The question is which of 10 selenium-doped crystals has a substitution energy of 5.0 eV, within 0.3 eV. To answer it, the substitution energy is calculated with PBEsol in VASP 6.6.1, one candidate after the other. The distance to the site's neighbours of each candidate is known from earlier calculations and is listed below.

```
candidate  crystal structure                      defect  mean distance to neighbours (Å)
Al2Bi2Te3               R-3m  Se-doped, cell of 28 atoms                            2.543
NaInS2                  R-3m  Se-doped, cell of 28 atoms                            2.821
AlH6ClO4                C2/c  Se-doped, cell of 48 atoms                            2.271
HfTaN2                 P-6m2  Se-doped, cell of 36 atoms                            2.429
Mg3Br4F2              I4/mmm  Se-doped, cell of 36 atoms                            2.679
Sc6NiTe2               P-62m  Se-doped, cell of 27 atoms                            2.920
GaAl3N4                Pm-3m  Se-doped, cell of 32 atoms                            2.317
TaNbN2                  Pmm2  Se-doped, cell of 24 atoms                            2.386
PbS                rock salt  Se-doped, cell of 32 atoms                            3.003
Zr3O                    R-3c  Se-doped, cell of 32 atoms                            2.520
```

The choice here is guided by earlier results for selenium-doped crystals: a larger distance to the site's neighbours mostly comes with a lower substitution energy. Calculating Se-doped Mg3Br4F2 first gives a substitution energy of 2.3 eV. Since the value is too low, we turn to Se-doped HfTaN2, with a smaller distance to the site's neighbours of 2.429 Å. The result is 5.8 eV. A linear estimate based on the last two results points to a distance to the site's neighbours of about 2.486 Å, and Se-doped Zr3O, the nearest remaining candidate at 2.520 Å, yields 4.8 eV. The result is close enough to 5.0 eV, so this crystal is the one the search was looking for.